## Selecting from sheets that contain oxygen by net spin moment per atom

Among 10 sheets that contain oxygen, one with a net spin moment per atom of 0.26 μB, within 0.03 μB, is sought. Candidates are calculated one at a time with PBE+D3(BJ) in VASP. From earlier calculations, the mean nearest-neighbour distance of every candidate is already known.

| candidate | form | mean nearest-neighbour distance (Å) |
|---|---|---|
| VBrO | single layer | 2.14 |
| Mn2FeO6 | 2 layers | 1.90 |
| VOF | 2 layers | 1.96 |
| FeCoO4 | single layer | 1.88 |
| V2CO2 | 2 layers | 1.82 |
| Mn3CrO8 | single layer | 1.92 |
| NdIO | single layer | 2.69 |
| CrNiO4 | single layer | 1.90 |
| CoO2 | parallel, O over O | 1.87 |
| VClO | 2 layers | 2.08 |

For sheets that contain oxygen, earlier results show that the net spin moment per atom is mostly larger when the mean nearest-neighbour distance is larger, so the next candidate is chosen with that in mind.

First up is NdIO, with a result of 1.00 μB.

The result is too high. Next is VClO, whose mean nearest-neighbour distance is smaller at 2.08 Å, and it gives 0.67 μB.

Since the value is too high, V2CO2 follows, with its smaller mean nearest-neighbour distance of 1.82 Å. The result is 0.15 μB.

A linear estimate puts the target near a mean nearest-neighbour distance of 1.88 Å, so FeCoO4, the nearest remaining at 1.88 Å, comes next. The result is 0.50 μB.

The last two results, joined by a straight line, suggest a mean nearest-neighbour distance of about 1.84 Å. Among the remaining crystals, CoO2 at 1.87 Å is closest. It gives 0.33 μB.

The results and the rule behind the search point to a mean nearest-neighbour distance between 1.82 Å and 1.87 Å, and none of the untried candidates lies within that range. Of the crystals computed in five runs, CoO2 came closest, at 0.33 μB.